# ZnCd2HgTe4 (I-4): finding the share of Cd replaced by Mg for a given mean nearest-neighbour distance

Find the share of Cd replaced by Mg that brings the mean nearest-neighbour distance of ZnCd2HgTe4 (I-4) to 2.7515 Å within 0.0003 Å. Calculations use PBE in VASP. Restrict the search to 0, 25, 50, 75 and 100 %, since these are the only settings at which runs can be carried out.

Run 1 at 100 %: 2.7445 Å.

Since the first run was already at an end of the range and came out too low, all remaining settings lie on one side. 50 % is next and gives 2.7506 Å.

Continuing in the same direction, at 25 % the result is 2.7523 Å.

The target of 2.7515 Å falls between the results for 25 % and 50 %, which are adjacent settings, yet neither result is within the tolerance. We therefore report the closest, 25 %, at 2.7523 Å. Linear interpolation between the two places the target at roughly 37 %.

The table below lists every run described above, in the order in which it was carried out.

| share replaced (%) | mean nearest-neighbour distance (Å) |
|---|---|
| 100 | 2.7445 |
| 50 | 2.7506 |
| 25 | 2.7523 |